### Adjusting the biaxial strain in the (001) plane to obtain a target mean nearest-neighbour distance for Ti2SiGe (Pmmm)

Calculations with PET-OMat-S in UPET were used to establish the biaxial strain in the (001) plane at which Ti2SiGe (Pmmm) attained a mean nearest-neighbour distance of 2.69 Å, with a tolerance of 0.01 Å. The grid of settings comprised 0, +1, +2 and +3 % only.

The search began at 0 %, where the value was 2.63 Å. The result was too low. It is known that stretching a crystal usually moves its atoms apart. The search therefore moved to +1 %, and this run gave 2.66 Å. The straight line through the previous two runs crossed the target at about +2.0 %. At +2 %, the setting nearest to this, the value was 2.69 Å. This agreed with the target of 2.69 Å within the tolerance, and no more runs were needed after three runs.